# Finding the biaxial strain in the (001) plane that gives Na5LiS6 (Amm2) a wanted band gap

We want the band gap of Na5LiS6 (Amm2) to be 1.07 eV, within 0.01 eV, and vary the biaxial strain in the (001) plane to get there. The calculations use r2SCAN in the unnamed code. The calculations are limited to -2.25, -1.5, -0.75 and 0 %, and no other settings are possible.

Starting at −1.5 %, the value comes out as 1.01 eV.

This is too low, and one run does not show which way to go, so a second run is made at 0 %. It gives 1.07 eV.

Since this lies within the tolerance, the setting is accepted and the search ends.